Problem: which of 11 crystals of the NiAs type has a Debye temperature of 259 K, within 10 K? The Debye temperature is calculated for one candidate at a time with PET-OMat-S in UPET 0.3.1.

For each candidate, the volume per atom from earlier calculations is listed here.

| candidate | volume per atom (Å³) |
|---|---|
| ZrS | 17.70 |
| CoRh | 12.74 |
| SmTe | 31.61 |
| YSb | 30.91 |
| SiGe | 18.42 |
| ZrTe | 24.05 |
| TaAs | 17.53 |
| NiTe | 18.41 |
| PdPb | 22.81 |
| MoN | 10.04 |
| ZnCo | 12.25 |

For crystals of the NiAs type, a larger volume per atom mostly goes with a lower Debye temperature, as earlier results show. We use this to choose.

The first candidate is PdPb, whose Debye temperature comes out as 143 K. As the value falls short of the target, the next candidate should have a smaller volume per atom. This is TaAs, at 17.53 Å³, which gives 366 K. The last two results, joined by a straight line, point to a volume per atom of about 20.06 Å³. Nearest among those left is SiGe (18.42 Å³), which yields 227 K. Too low, then. Next is ZrS, whose volume per atom of 17.70 Å³ is smaller, and it yields 538 K. To bring the value down, NiTe is calculated (volume per atom 18.41 Å³, larger): 253 K. The search ends with NiTe at 253 K, after five runs.